**CaAgAs (P-62m): finding the right biaxial strain in the (0001) plane for a target in-plane stress**

Goal for CaAgAs (P-62m): find the biaxial strain in the (0001) plane at which its in-plane stress reaches -1.04 GPa, within 0.20 GPa. We calculate this with PBE+D3(BJ) in CP2K. The available settings are limited to -1.6, -0.8, +0.8 and +1.6 %, and the answer must be sought among these.

Run 1 at +0.8 % gives 1.02 GPa.

The value so far is too high. Since more stretching needs more tensile stress, the next run uses -0.8 %, which gives -1.08 GPa. That is within the tolerance, so the search stops here after two runs.